This search asks which of 12 crystals that contain lead has a maximum zone-centre phonon frequency without LO shift of 201.86 cm⁻¹, within 50.00 cm⁻¹. We calculate the maximum zone-centre phonon frequency without LO shift with PBE in VASP, one candidate at a time. The table below lists the mean atomic mass of each candidate, which is already known.

| candidate | structure | mean atomic mass (u) |
|---|---|---|
| ZnPb | CsCl type | 136 |
| HfTiPb2O6 | I4/m | 74 |
| HgPbTeSe | Pmm2 | 154 |
| PbC3 | P-4m2 | 61 |
| HfTiPb2O6 | R3m | 74 |
| GePbSe4 | Cmmm | 99 |
| Sn2Pb3Te3Se2 | I4mm | 140 |
| Pb3SeS2 | P-3m1 | 127 |
| PbO2 | rutile | 80 |
| CsPbBr3 | cubic perovskite | 116 |
| GaSnPbH | P3m1 | 99 |
| PbCO3 | R3m | 53 |

This trend holds for crystals that contain lead in earlier results: as the mean atomic mass gets higher, the maximum zone-centre phonon frequency without LO shift mostly gets lower. It guides which candidate comes next.

We start with ZnPb, whose maximum zone-centre phonon frequency without LO shift comes out as 81.67 cm⁻¹.

That is too low, so the next candidate has a lower mean atomic mass: Pb3SeS2, at 127 u. It gives 220.13 cm⁻¹.

That matches the target of 201.86 cm⁻¹ within the tolerance, and the search ends after two runs.